## Which biaxial strain in the (010) plane gives Y2ScInN4 (P2/m) the wanted volume per atom

I search for the biaxial strain in the (010) plane at which the volume per atom of Y2ScInN4 (P2/m) comes to 12.814 Å³, accepting a deviation of 0.010 Å³. Each run is a PBEsol calculation in VASP. For the calculations, I am limited to -1.5, -1, -0.5 and 0 %.

A first run at 0 % yields 13.092 Å³. The result is too high. I know that stretching a crystal usually gives it more volume, so the next setting is −0.5 %. It gives 12.998 Å³. From the last two points, a straight line gives roughly −1.48 %. The closest setting I can use is −1.5 %, and it gives 12.816 Å³. I am now within the tolerance of the target and stop after three runs.